Mean nearest-neighbour distance of crystals that contain lead: search for a target value

Calculations with PET-MAD-S 1.6 in UPET determine the mean nearest-neighbour distance of 12 crystals that contain lead, one at a time, until one comes to 3.243 Å, within 0.030 Å.

The candidates and their known mean atomic masses are:

```
candidate	mean atomic mass (u)
CdPbTe2 (P4/mmm)	143.70
Zr3In2Pb3N2 (P-4m2)	115.29
NbSnPbC (P3m1)	107.71
Pb6Te5Se (P2/m)	163.35
PtPb3S8 (R-3m)	89.43
Zr2ZnPbS6 (Pmm2)	64.74
Pb2SbI (P4/mmm)	165.76
PtPb4 (Ccce)	204.78
ZnPbTe2 (I4/mcm)	131.94
SnPb2TeSe2 (Imm2)	136.44
Li2PbAsP (P4mm)	65.40
Pb4Te2SeS (P4/mmm)	149.38
```

Earlier results for crystals that contain lead show that those with a higher mean atomic mass mostly have a larger mean nearest-neighbour distance. This trend guided the choice of candidates.

The first candidate is ZnPbTe2, with a mean nearest-neighbour distance of 2.875 Å. With the value too low, the next candidate is Pb6Te5Se, with a higher mean atomic mass (163.35 u). It yields 3.215 Å. After two runs, Pb6Te5Se gives 3.215 Å, which meets the target of 3.243 Å.